At what biaxial strain in the (001) plane does the volume per atom of CdHgSeS (Pmm2) reach 27.58 Å³, within 0.02 Å³? This is determined by calculations with MS2 in VASP. Calculations are possible at 0, +1.2, +2.4 and +3.6 % and at no other settings.

The search begins at 0 %, with a result of 27.32 Å³.

It is known that stretching a crystal usually gives it more volume. With the current value too low, this points to +1.2 % as the next setting, which gives 27.47 Å³.

Drawing a straight line through the last two results places the target at about +2.1 %. The run is made at +2.4 %, the nearest setting, and gives 27.58 Å³.

Since this is within the tolerance, the search is closed, having taken three runs in total.